Among 11 crystals of space group P3m1, a crystal is sought whose effective hole mass lies within 0.04 mₑ of 0.16 mₑ. The effective hole mass is obtained candidate by candidate from r2SCAN calculations in the unnamed code. For each candidate, the band gap has been determined in earlier calculations. These values are as follows.

\begin{tabular}{lr}
\hline
candidate & band gap (eV) \\
\hline
Al6SbAs5 & 0.869 \\
Mg2Cd2TeSe3 & 1.495 \\
Mg2CdHgTe4 & 0.957 \\
TiSi2SnO8 & 4.115 \\
Zn3TeS2 & 0.767 \\
Zn3Cd3Se2S4 & 1.664 \\
Al3AsP2 & 1.708 \\
Al3InN4 & 1.858 \\
Si4GeSn & 0.341 \\
MgZn2CdS4 & 2.193 \\
Mg2ZnCdO4 & 1.470 \\
\hline
\end{tabular}

Within crystals of space group P3m1, earlier results suggest that the effective hole mass is mostly larger where the band gap is larger. The candidates are chosen with this in mind.

1. The first candidate is MgZn2CdS4, whose effective hole mass comes out as 0.59 mₑ.
2. As the value is too high, the search moved to a smaller band gap, taking Mg2ZnCdO4 (1.470 eV). The outcome was 1.26 mₑ.
3. The outcome for Mg2ZnCdO4 departs from the rule of thumb, as it moved away from the target. This shows that band gap alone does not decide the matter. The search goes on. Since the value exceeds the target, the next candidate was chosen with a smaller band gap. This is Si4GeSn, at 0.341 eV, and the result was 0.17 mₑ.

This identifies the crystal sought, and no further candidates need to be examined.